Using SevenNet with SevenNet-l3i5, we determined which biaxial strain in the (10-10) plane brings the mean nearest-neighbour distance of Y2Sc3N5 (R-3m) to 2.308 Å, allowing a deviation of 0.002 Å. Runs are available at -2.25, -1.5, -0.75 and 0 % and at no other settings.

Starting at 0 %, we obtain 2.323 Å.

Given that stretching a crystal usually moves its atoms apart, and that the value found so far is too high, the search continues at −1.5 %. The result there is 2.296 Å.

A straight line through the last two runs reaches the target at about −0.83 %. The nearest available setting is −0.75 %, which gives 2.309 Å.

As this falls within the tolerance, the search stops, having taken three runs in total.